# Screening crystals with the Heusler structure for a target lattice parameter a

The question here is which of 11 crystals with the Heusler structure has a lattice parameter a of 6.794 Å, within 0.050 Å. The lattice parameter a is calculated one candidate at a time with CHGNet 0.3.0 in the chgnet package. The following table lists the candidates together with their known mean atomic mass.

```
candidate  mean atomic mass (u)
InFeCo2                      72
Ca2AuAs                      88
AlFeCo2                      50
TiFe2Sn                      70
MnRh2Ge                      83
VMn2Si                       47
MgInAg2                      89
LuInAu2                     171
TiCo2Sn                      71
TiAl2Pt                      74
LiInAg2                      84
```

For crystals with the Heusler structure, previous results indicate that the lattice parameter a is mostly larger where the mean atomic mass is higher. This trend is used to choose candidates. Starting with LuInAu2, we obtain a lattice parameter a of 6.921 Å. That is above the target, so we choose MgInAg2, whose mean atomic mass of 89 u is lower. It gives 6.768 Å. Since this is within the tolerance of the target, no further crystals need to be examined.